The task is to find the biaxial strain in the (0001) plane at which CdSe (wurtzite) has a density of 5.878 g/cm³, within 0.020 g/cm³. The calculations are carried out with Stillinger-Weber in LAMMPS. Calculations are possible at -3, -2, -1 and 0 %, but not at any setting in between.

The first run, at −3 %, gives 5.996 g/cm³.

The current value is too high, and stretching a crystal usually lowers its density. This points towards −2 %, where the result is 5.908 g/cm³.

Not far enough yet, so the next run goes further, to −1 %. The result is 5.823 g/cm³.

The search ends without a match. Settings −2 % and −1 % are neighbours and their results lie on either side of 5.878 g/cm³, but both miss the tolerance. Of the two, −2 % comes closest with 5.908 g/cm³. Joining the two results with a straight line gives an estimate of about −1.6 % for the target.